Goal: find which of 10 crystals of space group P1 that contain oxygen has a band gap of 3.29 eV, within 0.06 eV. Candidates are calculated one at a time with PBE+D3(BJ) in VASP.

For each candidate, the mean nearest-neighbour distance from earlier calculations is listed below.

| candidate | mean nearest-neighbour distance (Å) |
|---|---|
| Bi3As5O12 | 1.851 |
| SiGe2CN4O2 | 1.589 |
| Si2GeSnO8 | 1.692 |
| Sb3As5O12 | 1.844 |
| Li4H4SeSO10 | 1.468 |
| NaLiH8C6N6O8 | 1.215 |
| As5P3O12 | 1.712 |
| NbWMo2O8 | 2.032 |
| ZnBe10CdO12 | 1.665 |
| SiGe2SnO8 | 1.736 |

The choice is guided by earlier results for crystals of space group P1 that contain oxygen: there, a larger mean nearest-neighbour distance mostly means a smaller band gap.

1. Starting with As5P3O12, we obtain a band gap of 3.02 eV.
2. This is too low, so next is a crystal with a smaller mean nearest-neighbour distance: ZnBe10CdO12, with 1.665 Å. It gives 3.31 eV.

This crystal fits the target within tolerance, so the search stops here.